The aim is to find the pressure at which the mean nearest-neighbour distance of WSnTe3Se (P3m1) equals 2.788 Å to within 0.001 Å. I use LDA calculations carried out with SIESTA 5.4.2. Calculations were feasible at 0, 1, 2 and 3 GPa and at no other setting.

I start at 0 GPa and obtain 2.803 Å. At this point my result was too high. It is known that pressure usually brings the atoms closer together, so the next setting I chose was 1 GPa, and it yielded 2.795 Å. From a linear estimate based on the last two runs, I expect the target near 1.9 GPa. I run the closest available setting, 2 GPa, and obtain 2.788 Å. I reach the target at 2 GPa with 2.788 Å, after three runs in total.